Calculations with LDA in Quantum ESPRESSO were used to establish at which thickness of a film with (10-10) faces the density of states near the Fermi level of Ru (hcp) comes to 1.422 states/eV per atom, with a tolerance of 0.020 states/eV per atom. The runs are restricted to the settings 4.6, 7, 9.3 and 11.6 Å.

The search was started at 11.6 Å, where a value of 1.111 states/eV per atom was obtained. The first run was made at the extreme end of the available settings, and its result was too low. Only settings on one side therefore remain, and 7 Å was taken next. It gave 1.378 states/eV per atom. The last step went in the right direction but not far enough, so the next run was made further on, at 4.6 Å. It gave 1.419 states/eV per atom. The target of 1.422 states/eV per atom is thereby met within the tolerance, and the search was stopped.